**Finding the biaxial strain in the (0001) plane that gives AlBN2 (P3m1) the wanted mean nearest-neighbour distance**

Task: find the biaxial strain in the (0001) plane at which the mean nearest-neighbour distance of AlBN2 (P3m1) reaches 1.642 Å, within 0.001 Å. Each trial is a PBE calculation in Quantum ESPRESSO. Keep in mind that calculations are possible at -3.6, -2.4, -1.2 and 0 % only.

The search begins at 0 %, which gives 1.649 Å. So far the result is too high, and it is known that stretching a crystal usually moves its atoms apart. The search therefore continues with -2.4 % and obtains 1.635 Å.

Taking a straight line through the last two points, the target falls at about -1.2 %. Running at the nearest setting, -1.2 %, gives 1.642 Å. The target of 1.642 Å is now met within the tolerance, and the search is complete.

Below, each run appears in the order it was made.

| strain (%) | mean nearest-neighbour distance (Å) |
|---|---|
| 0 | 1.649 |
| -2.4 | 1.635 |
| -1.2 | 1.642 |